Which of 12 crystals of space group I4_1/amd that contain nitrogen has a maximum zone-centre phonon frequency without LO shift of 549.58 cm⁻¹, within 7.00 cm⁻¹? Each candidate is calculated in turn. The calculations use PET-OMAD-S in UPET.

The mean nearest-neighbour distance of every candidate is known from earlier calculations. It is listed below.

```
candidate,mean nearest-neighbour distance (Å)
HfZnN2,2.182
ZrHfN2,2.238
BaLi4N2,2.093
CaHfN2,2.208
NbSiN2,1.923
HfNbN2,2.201
ScInN2,2.227
TiTaN2,2.131
Ti2N,2.029
MgHfN2,2.186
ZrNbN2,2.222
YScN2,2.269
```

The candidates are crystals of space group I4_1/amd that contain nitrogen. For such crystals of space group I4_1/amd that contain nitrogen, earlier results link a larger mean nearest-neighbour distance with a lower maximum zone-centre phonon frequency without LO shift in most cases. The choice relies on this link. First candidate: ScInN2. The calculation gives 511.69 cm⁻¹. That is too low. The next candidate has a smaller mean nearest-neighbour distance. It is HfZnN2, with a mean nearest-neighbour distance of 2.182 Å. It gives 556.67 cm⁻¹. The last two results define a straight line. It reaches the target at a mean nearest-neighbour distance of roughly 2.189 Å. MgHfN2, at 2.186 Å, is the nearest remaining crystal. It yields 557.22 cm⁻¹. With MgHfN2, the result drifted away from the target. So the mean nearest-neighbour distance is only a rough guide. The search goes on. A larger mean nearest-neighbour distance is called for, as the last value was too high. For HfNbN2, with a mean nearest-neighbour distance of 2.201 Å, the calculation gives 563.16 cm⁻¹. For HfNbN2, the value went the wrong way. The rule of thumb failed here. The mean nearest-neighbour distance alone does not decide. The search continues. Since the result is too high, the next candidate has a larger mean nearest-neighbour distance. ZrNbN2, with 2.222 Å, gives 548.03 cm⁻¹. This crystal is the one sought. The search ends.